At which pressure does the lattice parameter b of TiWO4 (Cmmm) reach 6.7893 Å, within 0.0040 Å? I answer this question with calculations using PET-OMAD-S in UPET 0.3.1. The available data are limited to the settings 0, 2, 4, 6 and 8 GPa.

The first run, at 0 GPa, gives 6.8484 Å. The search has so far produced a value that is too high. As pressure usually shortens the lattice parameters, the setting to try next is 2 GPa. Its result is 6.8277 Å. A linear estimate from the last two results places the target near 5.7 GPa. I therefore ran at 6 GPa, the closest setting available, which gives 6.7892 Å. This meets the target of 6.7893 Å within the tolerance, which concludes the search.